At what pressure does the lattice parameter a of Cu (fcc) reach 3.4993 Å, within 0.0060 Å? Calculations with EAM in LAMMPS were used to find out. Bear in mind that we can only look at 0, 4, 8, 12 and 16 GPa, since those are the settings for which runs can be done here.

Starting from 0 GPa, the first result is 3.6150 Å.

The value so far is too high. Since pressure usually shortens the lattice parameters, the next setting to try is 8 GPa, which gives 3.5530 Å.

From the last two runs, a linear estimate places the target at about 14.9 GPa. At 16 GPa, the closest available setting, the result is 3.5026 Å.

The search is finished: the result lies within the tolerance, reached in three runs.

The table below lists every run described above, in the order in which they were made.

```
pressure (GPa)   a (Å)
0               3.6150
8               3.5530
16              3.5026
```